**Finding a crystal with a given estimated Vickers hardness among crystals that contain arsenic**

The question is this. Which of 9 crystals that contain arsenic has an estimated Vickers hardness of 5.68 GPa, within 0.08 GPa? The estimated Vickers hardness is calculated for one candidate at a time, with MACE-MPA-0 in MACE. Each candidate's bulk modulus is available from earlier calculations. These values appear in the table that follows.

| candidate | bulk modulus (GPa) |
|---|---|
| Al4As3P (Pc) | 87.8 |
| Al4Ga2SbAs4P (C222) | 72.7 |
| AlGa3Sb3As (P3m1) | 52.4 |
| Ga3In2As5 (Imm2) | 55.9 |
| Al6Sb5As (Cm) | 54.8 |
| BAs (zinc blende) | 173.1 |
| Ga2In4As5P (Cm) | 57.1 |
| Al2In6Sb5As3 (C2) | 45.5 |
| AlGa3In2As5P (Cm) | 61.3 |

Earlier results suggest a rule that holds for crystals that contain arsenic. Where the bulk modulus is higher, the estimated Vickers hardness is mostly higher as well. We follow this rule in choosing candidates.

1. The first candidate is BAs. Its estimated Vickers hardness comes out as 11.92 GPa.
2. The result lies above the target. We therefore turn to a crystal with a lower bulk modulus: Al4As3P, at 87.8 GPa. Its value is 5.64 GPa.

The search is complete after two runs. This is the crystal sought.